Setting the volume per atom of CoPtW2 (Pmm2) by varying the pressure

At which pressure does the volume per atom of CoPtW2 (Pmm2) reach 13.657 Å³, within 0.020 Å³? Calculations with LDA in SIESTA 5.4.2 answer this. Runs can only be done at 0, 2, 4 and 8 GPa. Nothing in between is available.

At 0 GPa, the first calculation yields 13.736 Å³. The value so far is too high. Since pressure lowers the volume per atom, the next run moves to 2 GPa, which gives 13.657 Å³. The target of 13.657 Å³ is met within the tolerance, and the search finishes after two runs.